### Finding the share of P replaced by As that gives Be2SiGeP4 (I-4) the wanted shear modulus

Calculations with MACE at the MACE-MPA-0+D3(BJ) level are employed to determine the share of P replaced by As at which the shear modulus of Be2SiGeP4 (I-4) equals 46 GPa within 1 GPa. In practice this question can only be addressed at 0, 25, 50, 75 and 100 %, since these are the only settings at which runs are possible.

At 50 %, the initial calculation yields 49 GPa. The result exceeds the target, but one run alone does not reveal which way to move, so a further calculation at 0 % follows and gives 54 GPa. Linear estimation from the two most recent results places the target near 80 %. The closest setting on offer is 75 %, where the result is 46 GPa. This value is within the tolerance of the target, so no further runs were needed, and the search was complete after three runs.